The exercise asked which of 10 point defects in crystals that contain fluorine had a defect formation energy of -2.82 eV, within 0.30 eV. The defect formation energy was calculated with r2SCAN+rVV10 in the unnamed code, one candidate at a time.

From earlier calculations, the maximum shift of a host atom was available for all candidates, as shown here.

| candidate | crystal structure | defect | max. shift of a host atom (Å) |
|---|---|---|---|
| BaAlGeF | P4/nmm | F vacancy, cell of 31 atoms | 0.2 |
| Cs2SiF6 | Fm-3m | Cs vacancy, cell of 35 atoms | 0.1 |
| KMgF3 | cubic perovskite | K vacancy, cell of 39 atoms | 0.1 |
| CdPbPF | P4/nmm | Pb vacancy, cell of 31 atoms | 0.2 |
| RbMgF3 | cubic perovskite | Rb vacancy, cell of 39 atoms | 0.0 |
| ZrVF6 | Fm-3m | F interstitial, cell of 33 atoms | 0.5 |
| NbFeF6 | Fm-3m | Nb vacancy, cell of 31 atoms | 0.2 |
| PdF5 | C2/c | F vacancy (site 2 of 3), cell of 35 atoms | 0.2 |
| KNiF3 | cubic perovskite | Ni vacancy, cell of 39 atoms | 0.2 |
| LaOF | R-3m | F vacancy, cell of 23 atoms | 0.0 |

Among point defects in crystals that contain fluorine, earlier results showed that the defect formation energy was mostly lower where the maximum shift of a host atom was larger. The search followed this trend.

Starting with the Pb vacancy in CdPbPF, we found a defect formation energy of 1.99 eV.

Since the last result was too high, a candidate with a larger maximum shift of a host atom was taken. For the F interstitial in ZrVF6 (0.5 Å), -2.88 eV was obtained.

This crystal fell within the tolerance, so the search was complete after two runs.